Goal: find the share of Zn replaced by Cu that gives Zn5CdTeSe5 (Cm) a distance to the site's neighbours of 2.3779 Å, to within 0.0006 Å. Method: LDA in CP2K. The setting is limited to a fixed set. It can take 0, 6.67, 10 and 20 %, and nothing in between.

The search begins at 6.67 %, where the value is 2.3826 Å. That is above the target. A single run cannot tell the direction, so we also try 10 %. It gives 2.3795 Å. The value moved the right way. It is still short of the target. At 20 %, further on, it is 2.3781 Å. Close enough. The search stops after three runs.